Question: at which strain along [001] under uniaxial stress does the volume per atom of Zn3CdTe4 (Amm2) reach 31.081 Å³, within 0.010 Å³? Answered with PBE calculations in GPAW. Calculations can be done at 0, +0.8, +1.6 and +2.4 % only.

First run at 0 %: 30.905 Å³.
The value so far is too low. Since stretching a crystal usually gives it more volume, the next setting is +1.6 %, which gives 31.046 Å³.
Right direction, not far enough. Next at +2.4 %: 31.119 Å³.
The search ends without a match. +1.6 % and +2.4 % are neighbours among the available settings, and their results bracket 31.081 Å³ without either falling within the tolerance. Closest is +1.6 %, with 31.046 Å³. Linear interpolation puts the target at about +1.98 %.